## A target maximum gap near the Fermi level among point defects in crystals that contain titanium

The task is to find, among 12 point defects in crystals that contain titanium, a crystal whose maximum gap near the Fermi level is 0.829 eV to within 0.080 eV. I run PBE calculations in VASP for one candidate after another. For each candidate, the distance to the site's neighbours is known from earlier calculations and is given here.

```
candidate   crystal structure                      defect  mean distance to neighbours (Å)
ZrTi3O8                  C222  As-doped, cell of 36 atoms                            2.541
TiSiN2O                    Cm                       25% F                            1.948
TiGeO4                   Pnc2  Bi-doped, cell of 24 atoms                            2.207
BaTiO3                   Amm2                      25% Ga                            2.057
Li4TiO4                  Cmcm   V-doped, cell of 36 atoms                            1.815
MgTi2MnO6                  R3  Sc-doped, cell of 40 atoms                            2.118
TiO2                     Pbcn                    12.5% Nb                            2.005
Ba2ZrTiO6                P4mm  Cl-doped, cell of 40 atoms                            2.486
ZrTi2Pb3O9               Pmm2                     5.56% N                            2.083
TiPtGe           half-Heusler  Ir-doped, cell of 24 atoms                            2.566
TiFeO3                    R3c  Pb-doped, cell of 40 atoms                            2.418
ZrHf2TiO8                Pmm2                     12.5% N                            2.115
```

For point defects in crystals that contain titanium, earlier results suggest that the maximum gap near the Fermi level is mostly smaller where the distance to the site's neighbours is larger. I let this guide the search.

1. My first calculation is for BaTiO3 with 25% Ga, and it gives 2.497 eV.
2. To bring the value down, I go to a crystal with a larger distance to the site's neighbours: Cl-doped Ba2ZrTiO6 (2.486 Å). It gives 2.466 eV.
3. Too high, so the next candidate should have a larger distance to the site's neighbours. I pick Ir-doped TiPtGe, with 2.566 Å, which gives 0.821 eV.

This is the crystal I was looking for, so the search ends here.